# TaWAs2Cl2 (P-6m2): lattice parameter c as controlled by pressure

The question addressed here is what pressure gives TaWAs2Cl2 (P-6m2) a lattice parameter c of 13.79 Å, to within 0.05 Å. Each step is a calculation with PBE+D3(BJ), carried out in VASP 6.6.1. The available settings are limited to 0, 2, 4, 6 and 8 GPa.

Starting at 0 GPa, the value obtained is 13.95 Å.

The value so far is too high. Since pressure usually shortens the lattice parameters, the next run used 2 GPa, which gave 13.68 Å.

Between the neighbouring settings 0 GPa and 2 GPa the result passes through 13.79 Å, but no available setting lands within the tolerance. The best is 2 GPa, which gave 13.68 Å. By linear interpolation the target would be reached at about 1.2 GPa.